For Mg4CBr4 (I4/mmm), the pressure is varied until the minimum direct gap equals 0.91 eV within 0.02 eV. Each run uses LDA+SOC in GPAW 26.7.0. All calculations start from structures relaxed earlier with r2SCAN. Only the settings 0, 1.5, 3 and 6 GPa are accessible to the calculations.

Starting point: 0 GPa, with a result of 0.82 eV. The first run used the outermost setting and gave a value that is too low. Only settings on one side remain, so the next run uses 3 GPa. It gives 0.98 eV.

By a linear estimate through the last two points, the target lies at about 1.7 GPa. The next run uses 1.5 GPa and yields 0.91 eV. The value is within the tolerance. The search ends.